Finding the biaxial strain in the (100) plane that gives Al3Ga4As7 (Cm) its wanted mean nearest-neighbour distance

This search asks at which biaxial strain in the (100) plane Al3Ga4As7 (Cm) reaches a mean nearest-neighbour distance of 2.4207 Å, within 0.0020 Å. GPAW with LDA supplies the values. The available runs use -2.4, -1.2, 0, +1.2 and +2.4 %, and nothing lies in between.

The search begins at 0 %, which gives 2.4379 Å.

The current result is too high. Since stretching a crystal usually moves its atoms apart, the next run moves to -1.2 %, which gives 2.4207 Å. That is close enough to the target of 2.4207 Å, and the search ends here.